The task is to find a crystal with a mean nearest-neighbour distance of 2.4111 Å among 12 crystals of four elements. A result within 0.0300 Å counts. We run PET-OMat-S in UPET, one candidate at a time.

We already know the mean atomic mass for every candidate. Here it is:

```
candidate          mean atomic mass (u)
Al3NiRhIr (P4mm)                  72.46
MgZrAl2O6 (R32)                   26.55
BaSrPt2P2 (P-3m1)                112.84
Mg2Zn2SeS3 (Pmm2)                 44.32
FeCoPd2B2 (Fmm2)                  58.21
AlGaSbAs (P3m1)                   73.35
Sc2Ga3BN6 (Cm)                    32.83
K2NaAlP2 (Ibam)                   31.69
Na4SeSO8 (F222)                   23.64
YTiCdSi2 (P3m1)                   61.07
MnGaNiPt (F-43m)                  94.61
Fe2PdPtB2 (Fmm2)                  72.47
```

Among crystals of four elements, a higher mean atomic mass mostly goes with a larger mean nearest-neighbour distance. This guides our choice.

1. The first candidate is Al3NiRhIr. Its mean nearest-neighbour distance comes out at 2.5556 Å.
2. Since the value exceeds the target, the next candidate should have a lower mean atomic mass. This is YTiCdSi2, at 61.07 u, which yields 2.6682 Å.
3. Against expectation, YTiCdSi2 moved us away from the target. The mean atomic mass does not settle everything. We continue the search. Since the value exceeds the target, the next candidate should have a lower mean atomic mass. This is Mg2Zn2SeS3, at 44.32 u, which yields 2.4103 Å.

So this is the crystal that matches the target of 2.4111 Å. The search ends.